# Control of the work function of TaTe2 (single layer) by the biaxial strain in its plane

At which biaxial strain in its plane does the work function of TaTe2 (single layer) reach 5.016 eV, within 0.010 eV? PBE calculations in ABINIT answer this. Structural relaxation preceded these calculations and used LDA. Calculations are available only at the following settings: 0, +1.5, +3 and +4.5 %.

The run at 0 % comes first and gives 4.823 eV. Because the first setting lay at the limit of the range and the value came out too low, only one side is left to search. The run at +1.5 % gives 4.887 eV.

A straight line through the last two runs reaches the target at about +4.5 %. The nearest available setting, +4.5 %, gives 5.016 eV. With this value inside the tolerance, the search is complete after three runs.